Question: which of 11 crystals that contain titanium reaches a formation energy of -0.83 eV/atom, within 0.10 eV/atom? I answer it one calculation at a time, with PBEsol in GPAW. I start from the mean nearest-neighbour distances calculated earlier for each candidate.

```
candidate,mean nearest-neighbour distance (Å)
Ti3PtGe4 (Pm),2.596
ZrTiGe2O8 (P2/m),1.932
HfTiTa2Si8 (P2),2.557
TiVC (P3m1),2.048
HfTi3 (P-6m2),2.863
TiTaCN (Pmm2),2.191
BaSr2TiMoO8 (R3m),1.942
Zr3TiO8 (Pm-3m),2.138
TiPdSi2 (Pmc2_1),2.444
TiTaGe (P-62m),2.589
Hf3TiMo8 (P-4m2),2.776
```

Previous results for crystals that contain titanium link mean nearest-neighbour distance and formation energy. Those with a larger mean nearest-neighbour distance mostly have a higher formation energy, and I choose on that basis. Starting with TiTaGe: -0.53 eV/atom. That is above the target. Next is HfTiTa2Si8, with a smaller mean nearest-neighbour distance of 2.557 Å. Result: -0.59 eV/atom. The result is above the target, so the next pick has a smaller mean nearest-neighbour distance. That is TiPdSi2, with 2.444 Å, and it gives -0.55 eV/atom. The result for TiPdSi2 moved away from the target, against the rule of thumb. So the mean nearest-neighbour distance is not all that counts. I continue. Since the value lies above the target, we choose TiTaCN for its smaller mean nearest-neighbour distance, 2.191 Å. Its result is -0.78 eV/atom. TiTaCN reaches -0.78 eV/atom, close enough to -0.83 eV/atom, after four runs.